Using GPAW at the PBEsol level, I search for the biaxial strain in the (001) plane that brings the volume per atom of Zn2TeSe (Pm) to 24.925 Å³, with a tolerance of 0.040 Å³. Only the settings -2.25, -1.5, -0.75 and 0 % could be computed, so the answer has to be chosen from among them.

I start at -0.75 % and obtain 24.671 Å³. At this point my result was too low. It is known that stretching a crystal usually gives it more volume, so the next setting I chose was 0 %, and it yielded 24.921 Å³. This matches the target of 24.925 Å³ within the tolerance, so I stopped the search after two runs.